Adjusting biaxial strain in the (0001) plane to set the volume per atom of Nb5MoN6 (P-6m2)

For Nb5MoN6 (P-6m2), the biaxial strain in the (0001) plane giving a volume per atom of 10.82 Å³, within 0.02 Å³, was sought. The runs used MACE-MPA-0 in MACE 0.3.16. Runs were available for -1.6, -0.8, 0, +0.8 and +1.6 %, and only for these.

The first run, at 0 %, gave 10.76 Å³. The result up to this point was too low, and stretching a crystal usually gives it more volume. The search accordingly moved to +0.8 %, where the value was 10.87 Å³. The closest result was 10.87 Å³, obtained with +0.8 %. No setting fell within the tolerance: the neighbouring settings 0 % and +0.8 % gave results on either side of 10.82 Å³, and a straight line between them reached it at about +0.44 %.